# Tuning Sr3AlAs3 (Cmce) to a set density through the strain along [100] under uniaxial stress

For Sr3AlAs3 (Cmce), the strain along [100] under uniaxial stress is changed until the density comes to 4.229 g/cm³, within 0.005 g/cm³. Method: r2SCAN. Program: VASP 6.6.1. Runs are available only at -4.5, -3, -1.5 and 0 %.

At -1.5 %, the first run gives 4.265 g/cm³. So far the value is too high. The search moves to 0 % because stretching a crystal usually lowers its density. Result: 4.231 g/cm³. This is within the tolerance. The search ends.